## ZrSeS (P-3m1): solving for the number of layers at a wanted band gap

The aim is the number of layers at which ZrSeS (P-3m1) has a band gap of 0.55 eV (tolerance 0.01 eV). Runs were done with rev-vdW-DF2 in CP2K. Only 1, 2, 3 and 4 layers can be run, and nothing in between.

At 4 layers the result is 0.53 eV.

Too low at the extreme setting means the remaining settings are all on one side. The next run uses 2 layers and returns 0.60 eV.

Between 2 layers and 4 layers the value crosses the target, so 3 layers comes next. It gives 0.55 eV.

That is close enough to 0.55 eV to be within the tolerance, so no further runs are needed.